Which pressure gives Zr2Ti2NbN5 (Immm) a mean nearest-neighbour distance of 2.132 Å, to within 0.002 Å? This is determined by calculations with PBEsol in VASP. The choice of setting is restricted to 0, 4, 8 and 16 GPa.

The search begins at 0 GPa, which gives 2.169 Å. The result so far is too high, and pressure usually brings the atoms closer together. This points to 8 GPa. Result: 2.150 Å. A straight line through the last two runs reaches the target at about 15.6 GPa. The nearest available setting is 16 GPa, which gives 2.132 Å. This matches the target within tolerance. Three runs in total.